For Al3Ga5N8 (Cm), the strain along [001] under uniaxial stress giving a density of 5.011 g/cm³ (within 0.005 g/cm³) is determined by PET-OMat-S calculations in UPET. Runs can be made at -2, -1, 0, +1 and +2 % and at no other settings.

Starting at 0 %, the result is 4.964 g/cm³. The value so far is too low. Since stretching a crystal usually lowers its density, the next setting is -2 %, which gives 5.013 g/cm³. This lies within the tolerance, and the search is complete.